The question is which of 11 crystals that contain tin has a mean nearest-neighbour distance of 2.07 Å, within 0.04 Å. The mean nearest-neighbour distance is calculated for one candidate at a time with SevenNet-l3i5 in SevenNet. Here is the mean atomic mass of every candidate, which is already available.

```
candidate    structure  mean atomic mass (u)
MgSnN2            P3m1                    43
SnSiO4         P-42_1m                    35
Pt2Sn           I4/mmm                   170
ZrTi2SnO8          I-4                    36
Pd3Sn7           Im-3m                   115
SiGeSnN4    I2_12_12_1                    39
SrCaSn2O6         Imm2                    46
GeSn2C            P3m1                    81
Cu3Sn         P6_3/mmc                    77
HfSn3O8           C2/m                    55
Ba2ZrSnSe6      P4/mmm                    96
```

Earlier results show that, for crystals that contain tin, those with a higher mean atomic mass mostly have a larger mean nearest-neighbour distance. The choice of candidates follows this. The first candidate is Pt2Sn, with a mean nearest-neighbour distance of 2.74 Å. This is too high. Going to a lower mean atomic mass leads to Pd3Sn7, at 115 u, which gives 2.84 Å. Against the trend, Pd3Sn7 ends up further from the target. That means the mean atomic mass does not account for everything. Since the result is too high, I moved to a crystal with a lower mean atomic mass, namely SnSiO4 (35 u), which gives 1.85 Å. A straight line through the last two results puts the target at a mean atomic mass of about 53 u. Of the remaining candidates, HfSn3O8 is closest, at 55 u, and it gives 2.09 Å. This crystal matches the target within tolerance, which ends the search.